### Finding the biaxial strain in the (0001) plane at which MgCdTe2 (P3m1) reaches a target density

The density of MgCdTe2 (P3m1) is to reach 4.67 g/cm³, within 0.01 g/cm³, by a suitable choice of biaxial strain in the (0001) plane. Calculations with PET-MAD-S 1.6 in UPET find it. Runs are possible only at -1.6, -0.8, 0, +0.8 and +1.6 %.

We begin at 0 % and obtain 4.72 g/cm³. With the value too high and given that stretching a crystal usually lowers its density, the search moves to +0.8 %. Result: 4.67 g/cm³. This matches 4.67 g/cm³ within the tolerance, which ends the search.